The target is a density of 8.61 g/cm³ for Rh (diamond), to within 0.02 g/cm³. The setting varied is pressure, and each run uses PBEsol in the unnamed code. Calculations are available only at the following settings: -2, -1, 0, 0.3, 0.7, 1.5, 3, 5, 7.5 and 10 GPa.

At 0 GPa, the starting point, the result is 8.52 g/cm³. So far the result is too low, and pressure raises the density. The search therefore moves to 0.3 GPa, which gives 8.54 g/cm³.

A straight line through the last two runs reaches the target at about 1.35 GPa. The nearest available setting is 1.5 GPa, which gives 8.61 g/cm³. The search is complete after three runs, since the result lies within the tolerance.

In the table that follows, each run is given in the order it was carried out.

<table>
<tr><th>pressure (GPa)</th><th>density (g/cm³)</th></tr>
<tr><td>0</td><td>8.52</td></tr>
<tr><td>0.3</td><td>8.54</td></tr>
<tr><td>1.5</td><td>8.61</td></tr>
</table>